Finding the pressure that gives Hf3SnO8 (P-43m) the wanted minimum direct gap

This memo describes a search for the pressure at which Hf3SnO8 (P-43m) has a minimum direct gap of 4.33 eV, within 0.01 eV. Each run is a calculation with PBE in CP2K 2026.2. The structures used here come from an earlier relaxation with LDA. The available settings are limited to 0, 2.5, 5 and 10 GPa, and no runs are possible between or beyond them.

The first run, at 0 GPa, gives 4.28 eV. The starting setting sat at the edge of what is available, and the value it produced is too low. That leaves only settings on one side. Running 2.5 GPa next gives 4.33 eV. This is within the tolerance, so the search ends here after two runs.